# Matching a wanted estimated Vickers hardness within crystals of space group P3m1

The task is to find which of 9 crystals of space group P3m1 reaches an estimated Vickers hardness of 5.18 GPa ±0.10 GPa. Candidates are run one by one with MACE-MPA-0 in MACE. Previous calculations provide the bulk modulus for each candidate, listed below.

<table>
<tr><th>candidate</th><th>bulk modulus (GPa)</th></tr>
<tr><td>AlGa2As3</td><td>71.21</td></tr>
<tr><td>AlGa2Sb3</td><td>50.60</td></tr>
<tr><td>Al3SbAsP</td><td>72.17</td></tr>
<tr><td>AlGa5As5P</td><td>72.98</td></tr>
<tr><td>AlGaIn2Sb4</td><td>44.47</td></tr>
<tr><td>AlGa2N3</td><td>161.79</td></tr>
<tr><td>Si11Sn</td><td>79.91</td></tr>
<tr><td>AlGa2P3</td><td>84.89</td></tr>
<tr><td>GaIn2As2P</td><td>58.15</td></tr>
</table>

Going by past results for crystals of space group P3m1, those with a higher bulk modulus mostly show a higher estimated Vickers hardness, and the candidate is chosen accordingly.

I started with AlGa2Sb3. Its estimated Vickers hardness comes out as 3.86 GPa.

Too low. A higher bulk modulus should help, so the next candidate is AlGa2As3, with a bulk modulus of 71.21 GPa. It gives 5.14 GPa.

This crystal fits, so the search stops.